**Picking one of the crystals of four elements by its minimum direct gap**

We go through 13 crystals of four elements one at a time, computing the minimum direct gap with PBE in VASP, until one lands within 0.1 eV of 1.3 eV.

Earlier calculations give the mean nearest-neighbour distance for each candidate, listed in the table below.

```
candidate    structure  mean nearest-neighbour distance (Å)
Sr2TlAsI2        P-6m2                                 3.35
Mg2ZrSiO6           R3                                 1.89
AlGaAsP           Pmm2                                 2.42
ZnCdSeS             Cm                                 2.45
SiSn2CO8            C2                                 1.60
Y2Hf2InN5         R-3m                                 2.35
Al2Ga2As3P          Cm                                 2.43
MgZnCr2O8           P2                                 1.77
K4Li2AsP          Amm2                                 2.91
MgPb2Te2Se        I4mm                                 2.97
Na2Pb2I3Cl3      P-4m2                                 3.14
Hf2AgSbO6           R3                                 2.05
ScTaN2F2         P-4m2                                 2.03
```

Within crystals of four elements, earlier results show that a larger mean nearest-neighbour distance mostly means a smaller minimum direct gap. The search relies on this rule for these crystals only. First candidate: MgPb2Te2Se. Its minimum direct gap comes out at 0.9 eV. Since the value is too low, we try ZnCdSeS, which has a smaller mean nearest-neighbour distance (2.45 Å). Result: 1.0 eV. That is too low, so we move to a crystal with a smaller mean nearest-neighbour distance: Y2Hf2InN5, at 2.35 Å. It gives 1.1 eV. Too low. We pick Hf2AgSbO6 with a smaller mean nearest-neighbour distance of 2.05 Å and obtain 3.0 eV. The search stops here after four runs. The results so far and the search rule put the wanted mean nearest-neighbour distance between 2.05 Å and 2.35 Å, but none of the untried candidates falls in that range. The closest result is 1.1 eV for Y2Hf2InN5.